This entry records a search for the biaxial strain in the (100) plane at which WSi2 (I4/mmm) has a minimum optical phonon frequency of 265.0 cm⁻¹, to within 0.6 cm⁻¹. All runs use PBE in CP2K 2026.2. The accessible settings are limited to -2.25, -1.5, -0.75 and 0 %, and the answer is therefore confined to these values.

The initial run at 0 % returned 256.8 cm⁻¹. Since the first run already sat at the end of the range and fell short of the target, the only settings left to test are on the opposite side. Setting -0.75 % was taken next and gave 260.9 cm⁻¹. According to a linear estimate based on the last two runs, the target lies at about -1.50 %. The nearest possible setting is -1.5 %, and it gave 264.8 cm⁻¹. The target is thus met within the tolerance, and the search concludes.

For reference, all runs are collected in the following table in chronological order.

```
strain (%)  min. optical phonon at Γ (cm⁻¹)
0                                     256.8
-0.75                                 260.9
-1.5                                  264.8
```